Task: find the pressure that brings the lattice parameter c of WSiO5 (I4mm) to 8.49 Å (tolerance 0.01 Å). Method: PBE, program: the unnamed code. Admissible settings: 0, 1.5, 3 and 6 GPa. No intermediate values can be computed.

The search begins at 0 GPa, where the value is 8.60 Å. With the value too high, the next setting is chosen on the side indicated by physics: pressure usually shortens the lattice parameters. This gives 3 GPa, with the result 8.49 Å. The deviation from the target 8.49 Å is within the tolerance. The search ends here.